The question considered here is which biaxial strain in the (001) plane gives Zn2SnO4 (Pbam) a minimum direct gap of 1.90 eV, to within 0.01 eV. It is answered with r2SCAN calculations carried out in VASP 6.6.1. The set of settings at which calculations were possible is limited to -0.5, 0, +0.5 and +1 %.

The first calculation, at 0 %, gives 1.99 eV. Being too high, the first value calls for a second run, since the appropriate direction cannot be inferred from one result. At +0.5 %, the value is 1.96 eV.

The direction was correct but the step too small. A further run at +1 % yields 1.90 eV. The result is therefore within the tolerance, and the search concludes.